## A target minimum direct gap: choosing among crystals that contain magnesium

To find which of 11 crystals that contain magnesium has a minimum direct gap of 4.38 eV, within 0.10 eV, we run WC calculations in Quantum ESPRESSO 7.5 on one candidate at a time. All structures had first been relaxed with a separate method, PBE.

Here are the candidates with their known mean atomic mass:

```
candidate,mean atomic mass (u)
MgZn2Cd2O5 (R3m),46
MgTi2O5 (Pmmn),25
MgPb2S3 (P-3m1),89
Mg2ZnO3 (Immm),27
Mg2TeS (P4/mmm),52
MgO (rock salt),20
Mg5TeSe4 (I-4m2),57
MgZn2O3 (Cm),34
Mg2TeS (P3m1),52
MgV2O6 (C2/m),25
Mg3P2O8 (P2_1/c),20
```

In earlier results for crystals that contain magnesium, the minimum direct gap mostly falls as the mean atomic mass rises, so a higher mean atomic mass points to a smaller minimum direct gap. This guides our choice. We start with Mg2TeS (P3m1). Its minimum direct gap comes out as 1.39 eV. This lies below the target. A crystal with a lower mean atomic mass comes next, namely MgO (20 u), and the result is 4.36 eV. That is close enough to the target of 4.38 eV, so this crystal is the answer.